## Finding the pressure that gives ZnHgSeS (R3m) the wanted lattice parameter a

The question here is at which pressure the lattice parameter a of ZnHgSeS (R3m) reaches 3.983 Å, within 0.005 Å. We answer it with PBEsol calculations in VASP 6.6.1. The available settings are 0, 1, 2 and 4 GPa, and no others can be run.

Starting at 4 GPa, we get 3.937 Å. Given that pressure usually shortens the lattice parameters, and with the last value too low, the search moves on to 1 GPa. That run gives 4.007 Å. From a straight line through the last two points, the target should be at roughly 2.0 GPa. At 2 GPa, the nearest setting, we get 3.982 Å. With 3.982 Å at 2 GPa, we are within range of 3.983 Å. The search needed three runs.